## Finding the biaxial strain in the (001) plane that gives WO3 (ReO3 type) a chosen mean nearest-neighbour distance

We want the biaxial strain in the (001) plane at which WO3 (ReO3 type) has a mean nearest-neighbour distance of 1.9291 Å, with a tolerance of 0.0010 Å. Each run is a PBEsol calculation in VASP. The available settings are 0, +1, +2 and +3 %. Values between them cannot be run.

Run 1 is at 0 % and gives 1.9041 Å. At this point the result is too low. It is known that stretching a crystal usually moves its atoms apart. Applying this, the next setting is +1 %, and the run gives 1.9123 Å. The linear estimate from the last two runs is about +3.0 %. At +3 %, the nearest available setting, the result is 1.9289 Å. The value is close enough to the target of 1.9291 Å, so no further run is needed.